This search targets a formation energy of -0.62 eV/atom, within 0.01 eV/atom, for Mg3As2 (Pn-3m), varying the share of As replaced by Sb. All runs use r2SCAN in VASP. Calculations are available only at the following settings: 0, 25, 50, 75 and 100 %.

Run 1 is made at 75 % and gives -0.43 eV/atom. Too high so far. The direction cannot be inferred from a single run, so the next run is at 100 %, with a result of -0.38 eV/atom. The step went the wrong way, so the search turns to 25 %, on the opposite side. The result is -0.55 eV/atom. The direction was correct but the step too small. Continuing to 0 % gives -0.62 eV/atom. The deviation from the target is within the tolerance. The search therefore ends.